Calculations with PBE in GPAW determine the biaxial strain in the (0001) plane at which Si3N4 (P31c) has a minimum direct gap of 5.250 eV, to within 0.020 eV. Before these calculations, all structures had been relaxed with PBEsol. Runs are available only at -3.6, -2.4, -1.2 and 0 %.

The first run, at 0 %, gives 4.751 eV.

The first run used the setting at one end of the range, and its value came out too low. That leaves only the settings on one side, so -2.4 % is tried next. It gives 5.189 eV.

Right direction, too short a step. The next run, at -3.6 %, gives 5.251 eV.

This meets the target. Result: -3.6 %, 5.251 eV, after three runs.